**Selecting from crystals that contain aluminium by band gap**

Here the question is which of 16 crystals that contain aluminium reaches a band gap of 8.9 eV, within 0.3 eV. The candidates are calculated with r2SCAN+D3(BJ) in GPAW, one at a time. The crystal structures were relaxed beforehand with PBEsol, a different method from the one used for these values.

Each candidate's mean atomic mass is known in advance. The values are as follows.

| candidate | structure | mean atomic mass (u) |
|---|---|---|
| LiMgAlF6 | P312 | 19.14 |
| AlGaPN | P3m1 | 35.42 |
| LiZnAlF6 | P312 | 23.70 |
| GaAlAs2 | Pmc2_1 | 61.64 |
| Al4As3P | P3m1 | 45.46 |
| Al3AsP2 | P3m1 | 36.30 |
| GaAlSb2 | P3m1 | 85.06 |
| Al8AsP7 | R3 | 31.72 |
| AlGaInSb3 | P3m1 | 96.13 |
| AlAs | Cmcm | 50.95 |
| GaAlSb2 | Cm | 85.06 |
| Al2InN3 | I-4m2 | 35.13 |
| AlN | wurtzite | 20.49 |
| AlIn3O6 | Cm | 46.74 |
| AlSbPN | P3m1 | 48.43 |
| Al2Ga2SbAs3 | Amm2 | 67.49 |

Among crystals that contain aluminium, earlier results show a general pattern: where the mean atomic mass is higher, the band gap is mostly smaller. This helps guide the search.

First we calculate Al2Ga2SbAs3 and obtain 0.7 eV. Below the target: a lower mean atomic mass is needed, and LiMgAlF6, at 19.14 u, gives 8.8 eV. With this result the search ends: this crystal is the one that was looked for.